For SrNbCrPbO6 (F-43m), the biaxial strain in the (001) plane is sought at which the band gap equals 0.65 eV within 0.01 eV. All runs use PBE in GPAW. The data cover the settings -2.25, -1.5, -0.75 and 0 % and no others.

A first calculation at -2.25 % returns 0.47 eV.

Too low a value at the very first setting, which lies at one end of the range, leaves settings on one side only. Of these, -0.75 % is tried next and gives 0.65 eV. Here the result is close enough to 0.65 eV to fall within the tolerance, which ends the search.